Target volume per atom for GaBi (zinc blende): scan of biaxial strain in the (110) plane

Calculations with RPBE in SIESTA determine the biaxial strain in the (110) plane that brings the volume per atom of GaBi (zinc blende) to 34.56 Å³ within 0.07 Å³. Of all settings, only -3, -2, -1 and 0 % can be used for runs.

Run 1 at 0 %: 35.50 Å³. The value so far is too high. Since stretching a crystal usually gives it more volume, the next setting is -1 %, which gives 35.04 Å³.

A straight line through the last two results points to about -2.0 %. The nearest setting, -2 %, gives 34.58 Å³. With 34.58 Å³ at -2 %, the target of 34.56 Å³ is met after three runs.